Which of 10 crystals that contain titanium has a formation energy of -0.55 eV/atom, within 0.09 eV/atom? To find out, the formation energy was calculated for one candidate after another with PBEsol in GPAW 26.7.0. Below is a table of the candidates with their mean atomic mass, which is already known.

<table>
<tr><th>candidate</th><th>mean atomic mass (u)</th></tr>
<tr><td>TiSnO4 (R-3m)</td><td>38</td></tr>
<tr><td>TiMoC2 (P4/mmm)</td><td>42</td></tr>
<tr><td>TiNbO4 (P-4m2)</td><td>34</td></tr>
<tr><td>Ti2CN (P-3m1)</td><td>30</td></tr>
<tr><td>TiZn2Pd (P4/mmm)</td><td>71</td></tr>
<tr><td>Sr2TiRuO6 (I4/m)</td><td>42</td></tr>
<tr><td>Sc6TiTe2 (P-62m)</td><td>64</td></tr>
<tr><td>BaSrTiO4 (I4mm)</td><td>48</td></tr>
<tr><td>TiVGe (P-62m)</td><td>57</td></tr>
<tr><td>TiO (P-62m)</td><td>32</td></tr>
</table>

In earlier results for crystals that contain titanium, the mean atomic mass and the formation energy mostly rise together, with a higher mean atomic mass going with a higher formation energy, and this guided the choice.

For the first candidate, BaSrTiO4, the formation energy is -3.08 eV/atom. As this is too low, a crystal with a higher mean atomic mass was needed, and TiZn2Pd, at 71 u, gives -0.35 eV/atom. Since the result is too high, I moved to Sc6TiTe2, whose mean atomic mass is lower at 64 u, and this gives -0.57 eV/atom. Sc6TiTe2 meets the target with -0.57 eV/atom, so the search ended after three runs.